Search for the pressure that gives BiClO (P4/nmm) a target density

At which pressure does BiClO (P4/nmm) have a density of 8.04 g/cm³? A deviation of up to 0.04 g/cm³ is accepted. The search uses PET-OMat-S+D3(BJ) calculations run in UPET. Calculations can be performed at 0, 2, 4, 6 and 8 GPa and at no other setting.

Run 1: 4 GPa. Result: 8.22 g/cm³.

Status: the value is too high. Known relation: pressure raises the density. Next setting: 0 GPa. Result: 7.74 g/cm³.

Drawing a straight line through the last two runs puts the target at about 2.5 GPa. The run is made at 2 GPa, as close as possible. It gives 8.01 g/cm³.

This lies within the tolerance. The search ends after three runs.